The goal is the pressure that brings the band gap of Zn2Al3InO8 (R-3m) to 3.76 eV, within 0.01 eV. We calculate with r2SCAN in VASP. Runs exist only at the following settings: 0, 4, 8 and 12 GPa.

We start at 4 GPa and obtain 3.57 eV.
Too low, but one run leaves the direction unknown. We therefore run at 8 GPa, which yields 3.67 eV.
The last two runs, joined by a straight line, point to about 11.6 GPa. The closest available setting, 12 GPa, gives 3.76 eV.
This value falls within the tolerance of the target, so the search ends here after three runs.